In search of the right biaxial strain in the (0001) plane: the density of Ba2HN (R-3m)

The aim here is to find the biaxial strain in the (0001) plane at which Ba2HN (R-3m) attains a density of 5.20 g/cm³, to within 0.01 g/cm³. The answer comes from calculations with PBEsol, run in VASP 6.6.1. Calculations are available only at the following settings: -1, -0.5, 0, +0.5 and +1 %.

At 0 %, the starting point, the calculation returns 5.23 g/cm³.

It is well established that stretching a crystal usually lowers its density. As the current result was too high, the setting +0.5 % was the sensible next choice, and it returned 5.20 g/cm³.

The result falls within the tolerance, which concludes the search.